This memo tracks a search on Pb2TeSe (P4/mmm). The strain along [110] under uniaxial stress is varied until the volume per atom is 33.423 Å³ within 0.030 Å³. All runs use PBE in CP2K 2026.2. The run grid is fixed at -0.75, 0, +0.75 and +1.5 %. Points between these settings cannot be run.

Start at +1.5 %. Result: 33.642 Å³.

The value so far is too high. Since stretching a crystal usually gives it more volume, the next setting is +0.75 %. It gives 33.427 Å³. That meets the target of 33.423 Å³ within the tolerance. No further runs are needed.